For C (P6_3/mmc), the pressure is varied until the lattice parameter a reaches 2.455 Å within 0.001 Å. All runs use GFN1-xTB in tblite. The workflow accepts 0, 2, 4 and 8 GPa as settings and no others.

The search starts at 0 GPa, where the result is 2.458 Å.

2 GPa is chosen next because the value is too high and pressure usually shortens the lattice parameters. The calculation returns 2.455 Å.

That lies within the tolerance, which ends the search.